The mean nearest-neighbour distance of Ti3NbO8 (Immm) is to be brought to 1.9590 Å, within 0.0008 Å, by choosing the biaxial strain in the (001) plane. The calculations use VASP 6.6.1 with PBEsol. Calculations can be done at -1.5, -1, -0.5 and 0 % and at no other setting.

Starting at 0 %, the result is 1.9635 Å.

It is known that stretching a crystal usually moves its atoms apart. With the current value too high, the search continues at -0.5 %, which yields 1.9586 Å.

This is within the tolerance, and the search ends.